### Mean nearest-neighbour distance of MgMnZnN3 (Cc) as a function of biaxial strain in the (100) plane

Target: a mean nearest-neighbour distance of 1.868 Å ± 0.001 Å for MgMnZnN3 (Cc). Setting varied: biaxial strain in the (100) plane. Method: PET-OMat-S in UPET 0.3.1. Runs are available only at -2.4, -1.2, 0, +1.2 and +2.4 %.

The first run, at 0 %, gives 1.864 Å. Because stretching a crystal usually moves its atoms apart, a value that is too low calls for a move toward +1.2 %. That run gives 1.868 Å. This meets the target of 1.868 Å within the allowed deviation. No further runs are needed.